Target: a density of 12.04 g/cm³ for TiN (rock salt), within 0.40 g/cm³. Calculations with SevenNet-l3i5 in SevenNet search over share of Ti replaced by Hf. Available settings for runs: 0, 25, 50, 75 and 100 %, and none in between.

The first run, at 25 %, gives 7.68 g/cm³. That is too low, and one run does not show which way to go. A second run at 50 % gives 9.80 g/cm³.

On a straight line through the last two points, the target lies at about 76 %. A run at the nearest setting, 75 %, gives 11.80 g/cm³. That is close enough to 12.04 g/cm³, within tolerance, so no further run is made.